## A survey of films that contain oxygen for a chosen ionisation energy

We search among 13 films that contain oxygen for one whose ionisation energy equals 8.4 eV to within 0.2 eV. Each candidate is calculated in turn, using HSE06 in VASP 6.6.1. It should be kept in mind that the geometries come from a prior relaxation with PBE. From earlier calculations, we know the band gap of each candidate. The values are collected in the table below.

```json
[
  {"candidate": "CaLaAlO4(100)", "crystal structure": "I4mm", "film": "9.3 Å", "band gap (eV)": 3.832},
  {"candidate": "CdSO4(100)", "crystal structure": "Pmn2_1", "film": "9.9 Å", "band gap (eV)": 4.621},
  {"candidate": "Ag2O(111)", "crystal structure": "Pn-3m", "film": "8.3 Å", "band gap (eV)": 1.480},
  {"candidate": "TiO2(10-11)", "crystal structure": "P3_121", "film": "3.9 Å", "band gap (eV)": 4.109},
  {"candidate": "ZrTiO4(100)", "crystal structure": "I-4m2", "film": "7.8 Å", "band gap (eV)": 4.567},
  {"candidate": "Cs2O(11-20)", "crystal structure": "R-3m", "film": "4.3 Å", "band gap (eV)": 1.482},
  {"candidate": "SiGeO4(001)", "crystal structure": "P2_1/c", "film": "9.4 Å", "band gap (eV)": 4.368},
  {"candidate": "YTaO4(100)", "crystal structure": "I-4m2", "film": "4.0 Å", "band gap (eV)": 5.891},
  {"candidate": "Ge2N2O(010)", "crystal structure": "Cmc2_1", "film": "8.8 Å", "band gap (eV)": 2.945},
  {"candidate": "BiVO4(110)", "crystal structure": "I4_1/amd", "film": "5.2 Å", "band gap (eV)": 4.654},
  {"candidate": "ScAl3O6(10-10)", "crystal structure": "P-3m1", "film": "10.9 Å", "band gap (eV)": 4.653},
  {"candidate": "LaCuO2(11-20)", "crystal structure": "R-3m", "film": "7.7 Å", "band gap (eV)": 3.423},
  {"candidate": "SrZrO3(100)", "crystal structure": "Pnma", "film": "11.8 Å", "band gap (eV)": 5.145}
]
```

Among films that contain oxygen, a larger band gap has mostly gone together with a higher ionisation energy in earlier results, and the search uses this to decide which candidate to try.

For the first candidate, BiVO4(110), the ionisation energy is found to be 8.8 eV. Since the value lies above the target, we turn to a crystal with a smaller band gap, namely SiGeO4(001) with 4.368 eV, and obtain 8.5 eV. This crystal is therefore the one the search was looking for.